Which of 12 crystals of space group I4/mmm has a volume per atom of 19.13 Å³, within 0.90 Å³? The volume per atom is calculated with PBE in the unnamed plane-wave code, one candidate at a time.

For all candidates, the mean atomic mass is known in advance:

```
candidate  mean atomic mass (u)
SiGe2                        58
Ta3Cu                       152
As3F                         61
Ti2SnTe3                    100
MgNi2S3                      40
K3H                          30
MgH4                          6
CuH2                         22
Be4Se3                       39
AlOs2As2                    111
Be2Al                        15
Mg5O                         23
```

For crystals of space group I4/mmm, earlier results indicate that the volume per atom is mostly larger where the mean atomic mass is higher. The choice of candidates follows this.

1. The first candidate is Be4Se3, with a volume per atom of 14.18 Å³.
2. The result falls short of the target. The next candidate therefore has a higher mean atomic mass: SiGe2 (58 u), which gives 18.25 Å³.

With a result inside the tolerance, this is the crystal sought, found after two runs.